Which of 8 crystals that contain niobium has a formation energy of -1.039 eV/atom, within 0.090 eV/atom? The formation energy is calculated for one candidate at a time, with PBE in CP2K. Earlier calculations provide the mean nearest-neighbour distance of every candidate. The values are shown below.

| candidate | structure | mean nearest-neighbour distance (Å) |
|---|---|---|
| Nb2S5 | P2/m | 2.3925 |
| NbRu3 | Cu3Au type | 2.7639 |
| KScNb2O6 | I-42m | 2.1268 |
| ZrNb3O8 | C222 | 2.0361 |
| NbAl2Ni | I-4m2 | 2.6920 |
| NbInO4 | Cmmm | 2.0226 |
| TiNbAl2 | P4/mmm | 2.8308 |
| TiNbC2 | P4/mmm | 2.2012 |

Among crystals that contain niobium, a larger mean nearest-neighbour distance has mostly been found together with a higher formation energy in earlier results, and the selection was guided accordingly.

The calculation for the first candidate, NbRu3, yields -0.132 eV/atom. With the result too high, Nb2S5 is taken next, as its mean nearest-neighbour distance of 2.3925 Å is smaller. It gives -0.653 eV/atom. A straight line through the last two results puts the target at a mean nearest-neighbour distance of about 2.1173 Å. Of the remaining candidates, KScNb2O6 comes closest with 2.1268 Å, and it gives -2.510 eV/atom. A crystal with a larger mean nearest-neighbour distance is required, as the last value is too low. TiNbC2, whose mean nearest-neighbour distance is 2.2012 Å, yields -0.774 eV/atom. The search is concluded without a match. From the results obtained and the rule used to guide the search, the wanted crystal is expected to have a mean nearest-neighbour distance between 2.1268 Å and 2.2012 Å, but none of the untried candidates falls within this interval. The closest value found was that of TiNbC2, -0.774 eV/atom.